Question: at which biaxial strain in the (001) plane does the in-plane stress of TiSiO4 (F-43m) reach -0.6 GPa, within 0.1 GPa? Calculations with PBE in VASP answer it. The set of possible settings is fixed. It consists of -1.5, -0.75, +0.75 and +1.5 %.

The search begins at +0.75 %, with a result of 0.6 GPa. Because more stretching needs more tensile stress and the current value is too high, the next setting to try is -1.5 %. This yields -1.3 GPa. A straight line through the last two runs reaches the target at about -0.67 %. The nearest available setting is -0.75 %. It gives -0.6 GPa. That meets the tolerance, and the search stops after three runs.